**Finding the strain along [1-100] under uniaxial stress that gives Si4SnC5 (R3m) a chosen band gap**

GFN1-xTB calculations in tblite 0.8.0 are used to find the strain along [1-100] under uniaxial stress at which the band gap of Si4SnC5 (R3m) equals 2.16 eV to within 0.01 eV. The structures were not relaxed with the method used for these calculations. They come from an earlier relaxation with PBEsol. Runs are available at -2.4, -1.6, -0.8 and 0 % and at no other settings.

The search opens with a run at 0 %, which gives 2.18 eV. With the first run at a limit of the range and its value too high, the remaining choices all lie on one side. The run at -1.6 % yields 2.05 eV.

The target lies between the results at -1.6 % and 0 %, so the next run is at -0.8 %, between them. It gives 2.12 eV. No setting reaches the target of 2.16 eV. It lies between the results for the neighbouring settings -0.8 % and 0 %, but neither is within the tolerance. The closest is 0 %, with 2.18 eV. A straight line between the two results would reach the target at about -0.27 %.